Runs with PET-OMat-S+D3(BJ) in UPET are used to pin down the share of Al replaced by Ga at which the density of Al2Ru (Fddd) equals 6.4 g/cm³, to within 0.2 g/cm³. Only 0, 25, 50, 75 and 100 % are on offer as run settings.

We begin at 50 %, which gives 8.0 g/cm³. The value is above the target. With only one point the direction is unknown, so we try 100 %, which gives 9.5 g/cm³. The change was in the wrong direction, so 0 %, on the opposite side, is tried next. It gives 6.3 g/cm³. This meets the target of 6.4 g/cm³ to within the tolerance, and the search ends. Between the runs, an interpolation puts the exact value of 6.4 g/cm³ at about 2.9 %.